**Finding a suitable volume per atom among crystals that contain zinc**

Using Stillinger-Weber in LAMMPS 22 Jul 2025, we calculate the volume per atom of 9 crystals that contain zinc one at a time until one reaches 22.29 Å³, within 0.20 Å³.

Each candidate's mean atomic mass, known beforehand, appears in the table below.

```
candidate           mean atomic mass (u)
ZnCd2Hg2Se5 (Imm2)                   109
Zn2CdHgS4 (P-42m)                     72
ZnCd2HgSe3S (Pm)                      95
Zn3CdSe4 (Pmm2)                       78
ZnCd3Se2S2 (Pmm2)                     78
ZnHgS2 (Pmn2_1)                       83
ZnS (R3m)                             49
Zn4HgSe2S3 (Cm)                       72
ZnCd2TeSeS (Pmm2)                     88
```

Within crystals that contain zinc, earlier results link a higher mean atomic mass to a larger volume per atom in most cases, which offers a guide for the search.

We begin with ZnCd3Se2S2, for which the calculation gives 24.92 Å³. Since the value is too high, we move to a crystal with a lower mean atomic mass, namely ZnS at 49 u. Its result is 19.75 Å³. As the value is too low, the next candidate should have a higher mean atomic mass. For Zn2CdHgS4, with 72 u, the calculation gives 22.24 Å³. That crystal meets the target within the tolerance, so the search concludes here, having taken three runs.